This exercise looks for an ionisation energy of 6.400 eV, within 0.060 eV, among 12 single layers. Candidates are run one after the other with optB86b-vdW in VASP 6.6.1. All structures had been relaxed beforehand with r2SCAN+D3(BJ). Previous calculations provide the band gap of each candidate. The table lists them.

<table>
<tr><th>candidate</th><th>band gap (eV)</th></tr>
<tr><td>GaSe</td><td>2.018</td></tr>
<tr><td>AlClO</td><td>5.943</td></tr>
<tr><td>AsPTe3</td><td>0.415</td></tr>
<tr><td>NbI2O</td><td>0.896</td></tr>
<tr><td>TiGeTe6</td><td>0.376</td></tr>
<tr><td>Cd2I3Cl</td><td>2.196</td></tr>
<tr><td>InSbS</td><td>1.790</td></tr>
<tr><td>Sn4TeSe4S3</td><td>0.695</td></tr>
<tr><td>GaTe</td><td>1.518</td></tr>
<tr><td>HfS2</td><td>1.293</td></tr>
<tr><td>BiSbTe3</td><td>0.765</td></tr>
<tr><td>PtSn2S6</td><td>1.472</td></tr>
</table>

Among single layers, a larger band gap has mostly gone with a higher ionisation energy in earlier results. The search uses this to choose candidates. Starting with Sn4TeSe4S3, we get 6.098 eV. We need a higher value and therefore a larger band gap. The next candidate, PtSn2S6 (1.472 eV), yields 6.449 eV. The result matches the target of 6.400 eV, so this is the crystal sought. The search ends after two runs.